We require a crystal, from 14 crystals that contain germanium, whose effective electron mass is 0.413 mₑ (tolerance 0.020 mₑ). Each candidate is calculated in turn with CP2K 2026.2 at the PBEsol level. Before these calculations, all structures had been relaxed using PBE. Earlier calculations give the following values of band gap for the candidates.

| candidate | band gap (eV) |
|---|---|
| Ge2Sn3O10 (Cmmm) | 0.459 |
| Mg2GeSnO6 (R3) | 2.828 |
| HfGeO4 (I4_1md) | 1.696 |
| ZrHfTiGeO8 (I-4) | 3.166 |
| Li2GeSe3 (Cc) | 1.485 |
| Si5GeN8 (Pm) | 3.896 |
| Hf2SiGeO8 (C2/m) | 1.380 |
| ZrSi2GeO8 (I-4) | 2.111 |
| Si4GeSnN8 (Pm) | 2.777 |
| SiGe5N8 (F-43m) | 1.783 |
| Ge3N4 (P31c) | 2.019 |
| Ge5SnN8 (R-3m) | 1.068 |
| Si2GeO6 (C2) | 4.454 |
| SiGeO4 (Cm) | 4.002 |

Past results for crystals that contain germanium suggest that a larger band gap mostly means a larger effective electron mass, and this is used to guide the search.

1. The first candidate is Ge2Sn3O10, with an effective electron mass of 0.145 mₑ.
2. Next comes Ge5SnN8, chosen for its larger band gap of 1.068 eV because the last result was too low, and it yields 0.146 mₑ.
3. The value falls short of the target. We therefore moved to HfGeO4, whose band gap is larger at 1.696 eV, and obtained 0.316 mₑ.
4. The last two results, joined by a straight line, point to a band gap of about 2.054 eV. Ge3N4, with 2.019 eV, is the closest remaining candidate and gives 0.242 mₑ.
5. Contrary to the rule of thumb, Ge3N4 took the value further from the target, which shows that more than the band gap is involved. Next comes ZrSi2GeO8, chosen for its larger band gap of 2.111 eV because the last result was too low, and it yields 0.396 mₑ.

This is the crystal sought, and the search ends after five runs.